The aim was to find the strain along [0001] under uniaxial stress for which the volume per atom of NiCu2Ag (R3m) equals 13.192 Å³ to within 0.010 Å³. To this end, PBE calculations were run with VASP 6.6.1. The accessible settings are restricted to -2, -1, 0, +1 and +2 %, and no runs are possible at any other value.

The search was started at 0 %. The result was 13.246 Å³. A value that is too high has been obtained up to this point. Since stretching a crystal usually gives it more volume, the setting -2 % is selected next, and the result is 13.135 Å³. The last two results, joined by a straight line, place the target at about -1.0 %. At -1 %, the nearest setting available, 13.188 Å³ was obtained. This lies within the tolerance, and the search is ended.